Which of 10 crystals that contain fluorine has a minimum direct gap of 8.8 eV, within 0.3 eV? We calculate the minimum direct gap for one candidate at a time with HSEsol in the unnamed plane-wave code. The crystal structures come from a prior relaxation with PBEsol.

For all candidates, the mean atomic mass is available beforehand, as listed below.

| candidate | mean atomic mass (u) |
|---|---|
| AgBiF4 (Cmmm) | 65 |
| CaF2 (Pmc2_1) | 26 |
| CaF2 (Pnma) | 26 |
| CaF2 (fluorite) | 26 |
| AuBiF4 (Cmmm) | 80 |
| InBiF4 (Cmmm) | 67 |
| CaF2 (rutile) | 26 |
| MgHgH3F (Amm2) | 41 |
| CaF2 (P4/mmm) | 26 |
| KBiF4 (Cmmm) | 54 |

For crystals that contain fluorine, earlier results indicate that the mean atomic mass and the minimum direct gap mostly move in opposite directions. The search therefore picks candidates by their mean atomic mass. First, we calculate MgHgH3F and obtain 1.5 eV. The result lies below the target. We move to a lower mean atomic mass and take CaF2 (Pmc2_1) (26 u), which yields 8.9 eV. The search therefore ends with this crystal as the one sought.